For CdSe (wurtzite), we look for the biaxial strain in the (0001) plane at which the in-plane stress equals −1.07 GPa within a tolerance of 0.10 GPa. The answer is found by running PBEsol calculations in GPAW 26.7.0 at several settings. The settings available for runs are -1.6, -0.8, +0.8 and +1.6 %, and each run uses exactly one of them.

At −1.6 %, the starting point, the calculation yields −1.38 GPa. The value so far was too low, and since more stretching needs more tensile stress, the search moved to +0.8 %, which gave 0.67 GPa.

With the target enclosed by the runs at −1.6 % and +0.8 %, the search continues at −0.8 %, a setting between them, where the result is −0.69 GPa. Between the neighbouring settings −1.6 % and −0.8 % the result passes the target of −1.07 GPa, but neither of them lands within the tolerance, and no setting satisfies the search. The nearest result belongs to −1.6 %, with −1.38 GPa. Interpolating linearly between the two gives an estimate of about −1.24 %.